### Searching crystals that contain sulfur for a target effective hole mass

Which of 8 crystals that contain sulfur has an effective hole mass of 0.36 mₑ, within 0.03 mₑ? The effective hole mass is calculated for one candidate at a time with r2SCAN in VASP 6.6.1.

For each candidate, the band gap is already known from previous calculations:

```
candidate     structure  band gap (eV)
HfSiS4         I4_1/amd          2.057
Pb5Te2SeS2         I4mm          0.780
LuScS3             Pnma          1.976
Ag3SCl               R3          0.976
CdCu2GeSe2S2         C2          0.446
Cd3SeS2            P3m1          1.164
GaCuSeS             P-4          0.924
LuScAl2S6        P2_1/c          1.244
```

Within crystals that contain sulfur, earlier results link a larger band gap to a larger effective hole mass in most cases. This points the search to the next candidate. Starting with LuScAl2S6, we obtain an effective hole mass of 0.69 mₑ. The last value is too high. A smaller band gap points to GaCuSeS, at 0.924 eV, which gives 0.38 mₑ. With a value this close to the target of 0.36 mₑ, this crystal is the answer, found after two runs.